The target is a minimum direct gap of 1.58 eV, within 0.07 eV. The candidates are 13 crystals that contain lead. They are calculated one after the other with revPBE in ABINIT 10.8.3. Structure relaxation was done separately, with PBE. For guidance, here is the known mean atomic mass of each candidate:

| candidate | structure | mean atomic mass (u) |
|---|---|---|
| ZnPb4Te3S2 | Cm | 134.11 |
| HfPbO3 | Amm2 | 86.74 |
| CdPbS2 | P3m1 | 95.93 |
| HfPbO3 | cubic perovskite | 86.74 |
| HfTiPb2O6 | R3m | 73.68 |
| CdPbTe2 | P3m1 | 143.70 |
| TiSnPb2O6 | Pmm2 | 67.70 |
| CdPbSe2 | P3m1 | 119.39 |
| Cd3Pb2TeSe4 | Cm | 119.51 |
| SrTi2PbO6 | Fm-3m | 48.65 |
| PbZrO3 | Amm2 | 69.28 |
| HfTiPb2O6 | P4mm | 73.68 |
| NbInPb2O6 | Amm2 | 71.81 |

For crystals that contain lead, mean atomic mass and minimum direct gap mostly move in opposite directions in earlier results. A higher mean atomic mass thus points to a smaller minimum direct gap. This rule is limited to crystals that contain lead.

CdPbS2 is calculated first and gives 1.99 eV. Above target. We move to a higher mean atomic mass and calculate CdPbSe2, at 119.39 u. This gives 1.59 eV. This is within the tolerance. The search is complete.